Among 13 crystals that contain nitrogen, one with an effective electron mass of 0.396 mₑ, within 0.060 mₑ, is to be found. Candidates are calculated one by one with r2SCAN+D4 in the unnamed plane-wave code.

Earlier calculations give the band gap of each candidate, listed in the table below.

| candidate | band gap (eV) |
|---|---|
| Sr2NF (Fd-3m) | 1.8 |
| Ca3Mg3N4 (C2) | 1.2 |
| HgH4C3NCl2 (P-1) | 3.0 |
| HgH4C3Br2N (P-1) | 2.8 |
| KBeN (Cmce) | 2.0 |
| B2PN (P-6m2) | 0.6 |
| SiBPN4 (R3) | 4.8 |
| AlN (wurtzite) | 4.9 |
| CaMg2N2 (P-3m1) | 2.8 |
| LiH2N (I-4) | 3.9 |
| Zn2GaNO2 (Cmc2_1) | 1.6 |
| B3PN2 (Cmc2_1) | 3.3 |
| H4CSN2 (P2_1/c) | 4.7 |

Among crystals that contain nitrogen, a larger band gap mostly goes with a larger effective electron mass, according to earlier results. This helps us choose the next candidate.

A calculation for HgH4C3NCl2 comes first and yields 1.932 mₑ.

Too high. We therefore choose B2PN, whose band gap is smaller (0.6 eV), and find 0.120 mₑ.

From a straight line through the last two results we estimate a band gap of 1.0 eV. The nearest candidate left is Ca3Mg3N4, with 1.2 eV, giving 0.208 mₑ.

The result is below the target. The next candidate should have a larger band gap, so we take Zn2GaNO2 (1.6 eV) and obtain 0.187 mₑ.

For Zn2GaNO2 the result moved the wrong way. The band gap is a useful guide but not a complete one, so we continue. Since the value is too low, we look for a larger band gap. Sr2NF, at 1.8 eV, gives 0.402 mₑ.

This is the crystal we were looking for, so the search ends after five runs.